Determination of the pressure at which Co5Ni2SiGe3 (P-6m2) attains a target mean nearest-neighbour distance

The aim was to find the pressure for which the mean nearest-neighbour distance of Co5Ni2SiGe3 (P-6m2) equals 2.2671 Å to within 0.0020 Å. To this end, PBEsol calculations were run with VASP. Calculations can be performed only at the following settings: 0, 3, 6, 9 and 12 GPa.

The starting point was 0 GPa, for which 2.3023 Å was found.

A value that is too high has been obtained up to this point. Since pressure usually brings the atoms closer together, the setting 3 GPa is selected next, and the result is 2.2918 Å.

A linear estimate from the two most recent runs gives about 10.1 GPa. Since 9 GPa is the nearest available setting, it was used. The result was 2.2737 Å.

According to a straight line through the last two runs, the target lies at about 11.2 GPa. The closest setting available, 12 GPa, gave 2.2658 Å.

This lies within the tolerance, and the search is ended.